The aim here is to find the pressure at which MoTeO6 (P4/mbm) has a mean nearest-neighbour distance of 1.870 Å, give or take 0.002 Å, using calculations with r2SCAN in VASP. The choice is limited, as the calculations can be carried out only at 0, 5, 10, 15 and 20 GPa.

We begin at 5 GPa, which yields 1.882 Å. Because pressure usually brings the atoms closer together, a value that is too high points towards 10 GPa. Running that setting yields 1.871 Å. This falls within the tolerance of the target, and the search ends after two runs.